**Share of S replaced by Se required for a target density of ZrS2 (P2_1/c)**

Calculations with PET-MAD-S 1.6 in UPET 0.3.1 determine the share of S replaced by Se at which the density of ZrS2 (P2_1/c) comes to 5.4 g/cm³, within 0.1 g/cm³. Settings other than 0, 37.5, 62.5, 75 and 100 % are not available.

A first run at 62.5 % yields 5.2 g/cm³. This is too low, and one run does not show which way to go, so a second run follows at 100 %. It gives 5.7 g/cm³. The last two runs, joined by a straight line, reach the target at about 78 %. The run at 75 %, the nearest setting, yields 5.4 g/cm³. This meets the target within the tolerance, and no further runs are needed.